We look for the pressure that brings the maximum zone-centre phonon frequency without LO shift of ZrHfO4 (P-4m2) to 672.7 cm⁻¹, with a tolerance of 3.0 cm⁻¹, using PBEsol calculations in VASP. The runs are restricted to 0, 4, 8, 12 and 16 GPa, and no other settings can be used.

A first run at 8 GPa yields 687.7 cm⁻¹. That value is too high, but a single run does not show in which direction to move. A second run at 0 GPa gives 656.0 cm⁻¹.

A linear estimate from the last two runs puts the target at about 4.2 GPa. The nearest setting we can use is 4 GPa, giving 671.1 cm⁻¹. This is within the tolerance, so the search stops here.